Calculations with PBE in CP2K 2026.2 are used to locate the pressure at which the mean nearest-neighbour distance of GaBP2 (P-4m2) equals 2.1049 Å to within 0.0010 Å. Runs are available only at 0, 1.5, 3 and 4.5 GPa.

A first calculation at 0 GPa yields 2.1235 Å. The result so far is too high. Since pressure usually brings the atoms closer together, the next run uses 1.5 GPa, which gives 2.1137 Å. The last two results, joined by a straight line, point to about 2.8 GPa. We run the nearest available setting, 3 GPa, and obtain 2.1044 Å. The result matches the target of 2.1049 Å within the tolerance, so the search stops after three runs.